Reaching a wanted lattice parameter a in Pd4SiGe (P-6m2): a scan of the pressure

For Pd4SiGe (P-6m2), the pressure is varied until the lattice parameter a reaches 4.246 Å within 0.002 Å, with each run calculated by MACE-MPA-0 in MACE 0.3.16. At settings other than 0, 3, 6 and 9 GPa, no runs could be done.

We start at 0 GPa, which gives 4.263 Å. Up to this point the value was too high. It is known that pressure usually shortens the lattice parameters, so the search moved to 6 GPa and obtained 4.231 Å. A straight line through the last two runs reaches the target at about 3.2 GPa. The nearest available setting is 3 GPa, which gives 4.247 Å. The result lies close enough to 4.246 Å to count as a match, and the search stopped here.